### Volume per atom of Ti2Si3Ge (C2) as a function of share of Si replaced by Ni

This search looks for the share of Si replaced by Ni at which the volume per atom of Ti2Si3Ge (C2) comes to 13.4 Å³, to within 0.1 Å³. r2SCAN calculations, run in the unnamed code. The grid of settings is fixed at 0, 33.3, 50 and 83.3 %, so every run has to use one of these.

The first calculation, at 33.3 %, returns 14.1 Å³.

Result too high, direction unknown. At 83.3 %: 13.4 Å³.

This result is close enough to 13.4 Å³, and the search ends.